Mean nearest-neighbour distance of GaAlAs2 (P-4m2) as a function of biaxial strain in the (001) plane

At what biaxial strain in the (001) plane is the mean nearest-neighbour distance of GaAlAs2 (P-4m2) equal to 2.433 Å, within 0.001 Å? GFN1-xTB calculations in tblite give the answer. The search is limited to -1.5, -1, -0.5 and 0 %, as runs at other settings are not possible.

Starting at 0 % gives 2.440 Å.

-1 % comes next, because stretching a crystal usually moves its atoms apart and the value so far is too high. It gives 2.433 Å. This meets the target of 2.433 Å within the tolerance, and the search ends after two runs.